### Finding the thickness of a film with (100) faces that gives Si2GeC (P-4m2) a chosen density of states near the Fermi level

The goal here is to find the thickness of a film with (100) faces at which Si2GeC (P-4m2) has a density of states near the Fermi level of 0.36 states/eV per atom, within 0.01 states/eV per atom. We answer this with optB88-vdW, using SIESTA. The crystal structures were relaxed beforehand with PBEsol, a different method from the one used for these calculations. Keep in mind that the settings are fixed in advance. Only 5.2, 8.7, 12.2 and 15.6 Å can be used.

As a starting point, we take 15.6 Å. The result is 0.11 states/eV per atom.
The first run was made at an extreme setting, and the result was below the target. This leaves settings on one side only. We therefore try 12.2 Å next and obtain 0.14 states/eV per atom.
The last step went the right way but not far enough. The next run goes further, to 8.7 Å, and gives 0.20 states/eV per atom.
The value moved toward the target, though not far enough. So we continue to 5.2 Å, which gives 0.36 states/eV per atom.
Since this is close enough to 0.36 states/eV per atom, the search is complete.